Which of 8 crystals of space group I-4m2 that contain germanium has a maximum zone-centre phonon frequency without LO shift of 478.71 cm⁻¹, within 10.00 cm⁻¹? Each candidate is calculated in turn. The calculations use r2SCAN in VASP 6.6.1.

Each candidate's mean atomic mass is given in the following table.

```
candidate	mean atomic mass (u)
SiGe2	58
GeSn	96
Si2Ge3Sn	65
Si4Ge5Sn	59
Si5Ge	36
SiGe	50
ZrGeO4	38
GeSnO4	43
```

The candidates are crystals of space group I-4m2 that contain germanium. For such crystals of space group I-4m2 that contain germanium, earlier results link a higher mean atomic mass with a lower maximum zone-centre phonon frequency without LO shift in most cases. The choice relies on this link. Si4Ge5Sn is calculated first. Its maximum zone-centre phonon frequency without LO shift is 404.28 cm⁻¹. That is too low. The next candidate has a lower mean atomic mass. It is SiGe, with a mean atomic mass of 50 u. It gives 479.15 cm⁻¹. SiGe reaches the target of 478.71 cm⁻¹ with 479.15 cm⁻¹. That took two runs.